We look for the biaxial strain in the (001) plane that brings the density of MgGeO3 (Pnma) to 5.16 g/cm³. A deviation of 0.01 g/cm³ is allowed. The method is PBEsol, in ABINIT. The available settings are -0.5, 0, +0.5 and +1 %, and no others.

We begin at +1 % and get 5.14 g/cm³.

The result is too low. Recall that stretching a crystal usually lowers its density. We therefore try +0.5 % and get 5.17 g/cm³.

That is close enough. The search took two runs.